This search finds the pressure for which Ni2Pt3Si3Ge2 (Cmmm) reaches a mean nearest-neighbour distance of 2.386 Å, with a tolerance of 0.002 Å. Runs use PBE+D3(BJ) in GPAW 26.7.0. Permitted settings for the runs are 0, 4, 8 and 16 GPa. Intermediate values are not available.

Run 1 is at 0 GPa: 2.423 Å. Pressure usually brings the atoms closer together. As the value is too high, 8 GPa is the next setting to try. It gives 2.403 Å.

A straight-line estimate gives about 14.8 GPa. The nearest setting, 16 GPa, yields 2.386 Å. That meets the target within the tolerance. The search stops here after three runs.